### What strain along [11-20] under uniaxial stress gives SiGe (P6_3/mmc) the density we are after

You wanted to know what strain along [11-20] under uniaxial stress brings the density of SiGe (P6_3/mmc) to 3.962 g/cm³, give or take 0.006 g/cm³. I ran PBEsol calculations in GPAW 26.7.0 to find out. Bear in mind that the only settings available for runs are -2.4, -1.2, 0, +1.2 and +2.4 %.

At 0 %, the starting point, the result was 3.906 g/cm³. So far the value had come out too low. As stretching a crystal usually lowers its density, the sensible next step was −1.2 %, and that run gave 3.935 g/cm³. Going by a straight line through the two most recent runs, the target should lie near −2.3 %. I used the nearest available setting, −2.4 %, which gave 3.964 g/cm³. That falls within the tolerance, so no further runs were needed.